Goal: among 10 crystals of three elements, one with an elastic constant C12 of 48 GPa, within 1 GPa. I run CHGNet 0.3.0+D3(BJ) in the chgnet package on the candidates one after the other. Here is the volume per atom of each candidate, as known from earlier work:

\begin{tabular}{lrr}
\hline
candidate & structure & volume per atom (Å³) \\
\hline
Bi2Te2Se & R-3m & 31.729 \\
BiClO & P4/nmm & 18.421 \\
Hg2SeS & R3m & 27.503 \\
BiIO & P4/nmm & 24.568 \\
Zn2SeS & R3m & 21.068 \\
BiBrO & P4/nmm & 20.731 \\
Mg2SeS & R3m & 23.972 \\
Al2SeS & P-3m1 & 21.753 \\
Bi2Te2S & R-3m & 30.437 \\
Cd2SeS & R3m & 26.898 \\
\hline
\end{tabular}

For crystals of three elements, earlier results suggest that when the volume per atom is larger, the elastic constant C12 is mostly lower. That guides my next pick.

1. Candidate 1 is Hg2SeS. Result: 46 GPa.
2. That falls short, so I went to a smaller volume per atom with Cd2SeS (26.898 Å³): 48 GPa.

That matches 48 GPa within tolerance, so I have my crystal.